**Setting the biaxial strain in the (0001) plane to reach a chosen in-plane stress in Sc4InN5 (R-3m)**

The aim is to find the biaxial strain in the (0001) plane that gives Sc4InN5 (R-3m) an in-plane stress of −7.82 GPa, to within 0.70 GPa. We run calculations with MACE-MPA-0 in MACE to find it. The runs are limited to -1.6, -0.8, +0.8 and +1.6 %.

At −0.8 %, the first run gives −3.79 GPa. The result was too high, so the setting had to change. From physics, more stretching needs more tensile stress. This points to −1.6 %, which gave −7.82 GPa. This is within the tolerance of the target, so the search ends.